To find the share of Al replaced by In that gives AlN (zinc blende) a mean nearest-neighbour distance of 1.959 Å (within 0.008 Å), I ran VASP with r2SCAN at several settings. We can only run it at 0, 25, 50, 75 and 100 %.

The starting point was 25 %, which gave 1.937 Å. That was below the target, and one run can't show the direction. A second run at 75 % gave 2.008 Å. A straight line through the last two runs reaches the target at about 40 %. The nearest available setting is 50 %. It gave 1.975 Å. Neither 25 % nor 50 % is within the tolerance, though 1.959 Å lies between their results. They are neighbours, so nothing is left to try. The nearer one is 50 %, at 1.975 Å. A linear estimate gives about 39 %.

Here are all the runs, in the order I made them.

| share replaced (%) | mean nearest-neighbour distance (Å) |
|---|---|
| 25 | 1.937 |
| 75 | 2.008 |
| 50 | 1.975 |